This section follows a search for the share of H replaced by O that brings the density of states near the Fermi level of ScH2 (fluorite) to 0.246 states/eV per atom, with a tolerance of 0.002 states/eV per atom, based on LDA runs in VASP 6.6.1. Runs are available at 0, 3.12, 6.25 and 12.5 % and at no other settings, which means the setting in question can only be one of these.

The search begins at 12.5 %, where the result is 0.319 states/eV per atom.

With the first run placed at an extreme setting and its result too high, the remaining choices all lay on one side of it. The search therefore continued with 3.12 %, and the result there was 0.242 states/eV per atom.

Since the results at 3.12 % and 12.5 % bracket the target, 6.25 %, which lies between them, is tried next. It gives 0.254 states/eV per atom.

The settings 3.12 % and 6.25 % sit next to each other and their results enclose 0.246 states/eV per atom, but both fall outside the tolerance. Of the two, 3.12 % comes closest, at 0.242 states/eV per atom. A straight line drawn between the results meets the target at roughly 4.2 %.

For reference, the runs discussed so far are listed below in chronological order.

| share replaced (%) | DOS within 0.4 eV of the Fermi level (states/eV per atom) |
|---|---|
| 12.5 | 0.319 |
| 3.12 | 0.242 |
| 6.25 | 0.254 |